Sought: one of 11 crystals of space group R-3m with a transverse speed of sound of 1.52 km/s, within 0.10 km/s. Candidates are calculated one at a time with LDA in CP2K 2026.2. The table gives the mean nearest-neighbour distance of every candidate from earlier calculations.

```
candidate	mean nearest-neighbour distance (Å)
YAlN2	2.1828
CdSnAs2	2.7929
GeBi2Se4	2.7738
SiSn	2.5159
Ge2SeS	2.6848
CaHgO2	2.0482
ZnGeSe2	2.6624
InAlN2	2.1256
ZnSiN2	1.9708
NiO	2.0325
ScAlN2	2.0916
```

Within crystals of space group R-3m, earlier results show mean nearest-neighbour distance and transverse speed of sound mostly moving in opposite directions, a larger mean nearest-neighbour distance with a lower transverse speed of sound. This guides the search. The first candidate is SiSn, with a transverse speed of sound of 2.48 km/s. The value lies above the target, so GeBi2Se4 is chosen for its larger mean nearest-neighbour distance, 2.7738 Å. It yields 1.53 km/s. That is close enough to the target, and this crystal is the one looked for.